Find, with MACE-MPA-0 in MACE, the biaxial strain in the (0001) plane that gives TaW2N3 (P-62c) a volume per atom of 10.306 Å³ within 0.020 Å³. The calculations can be run at -1.2, 0, +1.2 and +2.4 % and at no other setting.

First, at +2.4 %, the result is 10.460 Å³. The value is too high. Since stretching a crystal usually gives it more volume, the next setting is 0 %, which gives 10.148 Å³. A linear estimate puts the target at about +1.2 %, so +1.2 % is next and gives 10.305 Å³. This is within the tolerance of the target, so the search ends.